# Search over biaxial strain in the (001) plane for the strain normal to the plane of ThAu (Cmcm)

Which biaxial strain in the (001) plane brings the strain normal to the plane of ThAu (Cmcm) to 3.8 %, within 0.4 %? PBEsol calculations in VASP are made at several settings to find out. The available settings are limited to -3, -1.5, +1.5 and +3 %.

At +3 %, the first result is -3.8 %. It is known that a crystal that is stretched in a plane usually gets thinner across it. The value so far being too low, +1.5 % was chosen next and gave -1.8 %.

A linear estimate from the last two results puts the target near -2.7 %. The closest setting is -3 %, which gives 3.6 %. This is within the tolerance. The search ends after three runs.